**Which of the crystals of three elements reaches a target effective electron mass**

The target is an effective electron mass of 0.413 mₑ, with a tolerance of 0.030 mₑ. We compute candidates from 11 crystals of three elements one after the other, using revPBE in GPAW. A relaxation with PBEsol precedes these calculations and fixes the structures.

The table below lists the minimum direct gap of each candidate from earlier calculations.

| candidate | structure | minimum direct gap (eV) |
|---|---|---|
| SnSiO4 | F-43m | 2.974 |
| TlBiI4 | Cmmm | 0.991 |
| SiCO4 | F-43m | 6.344 |
| SiSnC2 | P3m1 | 2.427 |
| Y2TeO2 | I4/mmm | 2.367 |
| AlGa2As3 | Imm2 | 1.074 |
| HfSO | P2_13 | 3.634 |
| AlPO4 | I-4 | 5.998 |
| Al2InN3 | Cc | 2.101 |
| Zr3Si3N8 | C2 | 1.630 |
| PbClF | P4/nmm | 3.584 |

The choice follows a trend seen in earlier results for crystals of three elements. Those with a larger minimum direct gap mostly also have a larger effective electron mass.

We start with SnSiO4. The calculation gives 0.501 mₑ.

The result lies above the target. We move to a smaller minimum direct gap and choose SiSnC2 (2.427 eV), which yields 0.407 mₑ.

The result lies within the tolerance. We take this crystal as the answer and end the search.